# Picking a crystal by its band gap among crystals that contain phosphorus

We are looking among 15 crystals that contain phosphorus for one with a band gap of 1.38 eV, give or take 0.06 eV. Each candidate is calculated separately with PBE+D3(BJ) in GPAW. We used structures already relaxed with PBEsol and did not relax them again. The mean atomic mass of each candidate is already known and listed here.

| candidate | structure | mean atomic mass (u) |
|---|---|---|
| Ga2SbAsP2 | Imm2 | 66 |
| Al6SbAs2P3 | C2 | 44 |
| Al8AsP7 | Cm | 32 |
| GaInSbP | Pmm2 | 84 |
| In3AuP4 | Pmmm | 83 |
| Al3Ga3As5P | Cm | 58 |
| AlInP2 | R3m | 51 |
| Ga3SbAs3P | Pm | 73 |
| CdSnP2 | R3m | 73 |
| SrZn2SbP | P3m1 | 74 |
| GaTlAsP | R3m | 95 |
| Ga3As2P | P3m1 | 65 |
| Al6Sb3As2P | Cm | 59 |
| GaP | zinc blende | 50 |
| Al2GaP3 | Imm2 | 36 |

Among crystals that contain phosphorus, a higher mean atomic mass has mostly gone with a smaller band gap in earlier results. That guides which candidate we try.

1. Starting with Al2GaP3, we get 1.61 eV.
2. Too high. We move to a higher mean atomic mass and take GaP, with 50 u, which gives 1.66 eV.
3. The result for GaP moved away from the target, against the rule of thumb, so mean atomic mass is not all that counts. We continue. Since that is too high, we choose Al6Sb3As2P, with a higher mean atomic mass of 59 u, and obtain 0.46 eV.
4. The linear estimate from the last two results is a mean atomic mass of about 52 u. Of those left, AlInP2 is nearest at 51 u: 1.41 eV.

That matches the target 1.38 eV within the tolerance, so this is the crystal we wanted.